Target Young's modulus across crystals that contain carbon

This search looks for a Young's modulus of 110 GPa, within 10 GPa, among 12 crystals that contain carbon, calculating one candidate at a time with PET-OMAD-S in UPET.

For each candidate, the formation energy from earlier calculations is as follows:

| candidate | structure | formation energy (eV/atom) |
|---|---|---|
| Ta6AlSnC4 | P-6m2 | −0.57 |
| TaVC2 | P-6m2 | −0.49 |
| Si8GeC7 | Pm | −0.05 |
| Si2SnC | Cm | 0.42 |
| YRh3C | Pm-3m | −0.54 |
| Sc3GaC | Pm-3m | −0.72 |
| Ti3Ta2NbC6 | P2/m | −0.87 |
| Nb6BC3 | Amm2 | −0.39 |
| ZrAlC2 | P4/mmm | −0.02 |
| Si4Ge2C | Cm | 0.17 |
| ZrTa6C7 | Immm | −0.74 |
| Ta2NbCN2 | P3m1 | −1.03 |

In earlier results for crystals that contain carbon, those with a higher formation energy mostly have a lower Young's modulus. The choice of candidate follows this trend.

The first candidate is YRh3C, with a Young's modulus of 212 GPa. The value exceeds the target, which points to a higher formation energy. Si8GeC7, with −0.05 eV/atom, gives 335 GPa. The result for Si8GeC7 moved away from the target, against the rule of thumb, so the formation energy is not all that counts. The search goes on. Since the result lies above the target, Si2SnC comes next, with a higher formation energy of 0.42 eV/atom. Its value is 113 GPa. This crystal fits the target, and no further candidates are needed.